This search looks among 11 crystals that contain magnesium for a longitudinal speed of sound of 6.8 km/s within 0.1 km/s. Candidates are taken one by one, and each is calculated with SevenNet-0 in SevenNet 0.13.0.

The volume per atom of each candidate is known from earlier calculations and is listed in the table below.

```
candidate,structure,volume per atom (Å³)
Mg2Cd2TeSe3,P3m1,30.146
Mg2ZnCd3Se6,P2/m,23.069
MgTiO3,R-3c,10.519
MgZn2SnO4,C2/m,12.152
Mg2Zn3O5,R3m,12.360
Mg3P2,P-3m1,19.644
MgZnCd2O4,P3m1,14.595
MgGeO3,C2/m,11.287
MgCd4HgSeS5,Cm,26.504
Mg4Se3S,P-43m,26.000
Mg4CdO5,Immm,10.534
```

Earlier results for crystals that contain magnesium show that those with a larger volume per atom mostly have a lower longitudinal speed of sound, and we use this to guide the choice.

1. We start with Mg4CdO5, which gives 7.3 km/s.
2. The result lies above the target, so we pick Mg2Zn3O5, whose volume per atom of 12.360 Å³ is larger. Its result is 6.4 km/s.
3. A linear estimate from the last two results places the target near a volume per atom of 11.548 Å³. The nearest remaining candidate is MgGeO3 (11.287 Å³), which yields 6.8 km/s.

This crystal meets the target within the tolerance, and no further candidates need to be checked.